Here is how I found the share of Zr replaced by Al at which ZrRu (CsCl type) has a mean nearest-neighbour distance of 2.658 Å, to within 0.010 Å. All runs were done with PBEsol in GPAW. I should add that I can only run the calculations at 0, 33.3, 66.7 and 100 % and at nothing in between.

I started at 66.7 % and got 2.600 Å. This was below the target, but with only one run I could not tell which direction to take, so I tried 0 % next and got 2.796 Å. From a linear estimate based on the last two runs, the target should lie near 47 %, so I went to the nearest available setting, 33.3 %, and got 2.660 Å. Since this lies within the tolerance, the search was complete after three runs.